Which biaxial strain in the (0001) plane gives MgZnTe2 (P3m1) a mean nearest-neighbour distance of 2.733 Å, to within 0.001 Å? PBE runs in Quantum ESPRESSO 7.5 settle this. Runs are possible only at the following settings: -1, 0, +1 and +2 %.

At 0 % the first run gives 2.715 Å. +2 % is chosen next, because the value is too low and stretching a crystal usually moves its atoms apart. It gives 2.733 Å. That is within the tolerance. The search stops here, after two runs.